Tuning the volume per atom of Mg (hcp) by biaxial strain in the (0001) plane

The question is at which biaxial strain in the (0001) plane the volume per atom of Mg (hcp) reaches 23.6 Å³, within 0.1 Å³. I answer it with EAM calculations in LAMMPS. My runs are limited to 0, +0.5, +1 and +1.5 %.

A first calculation at 0 % yields 23.1 Å³.

The value so far is too low. Since stretching a crystal usually gives it more volume, I moved to +0.5 %, which gave 23.3 Å³.

That step went the right way but not far enough, so I moved on to +1 %. It gives 23.4 Å³.

Closer, but still short of the target. Going further, to +1.5 %, gives 23.6 Å³.

That meets the target within tolerance. I ended the search after four runs.